Finding the pressure that gives AlInAsP (Pmm2) a desired lattice parameter b

At which pressure does the lattice parameter b of AlInAsP (Pmm2) come to 4.0973 Å, within a tolerance of 0.0020 Å? To answer this, a series of PBE calculations was run in VASP. Calculations are available only at 0, 0.5, 1 and 2 GPa, so the answer can be given only in terms of these settings.

The first run, at 0 GPa, gives 4.1370 Å. It is established that pressure usually shortens the lattice parameters. As the value found up to this point is too high, the search continued at 0.5 GPa, where the calculation gave 4.1267 Å. From a straight line through the last two results, the target should be reached at about 1.93 GPa, and the run at the nearest available setting, 2 GPa, yields 4.0980 Å. With this value inside the tolerance, the search is complete, having taken three runs in total.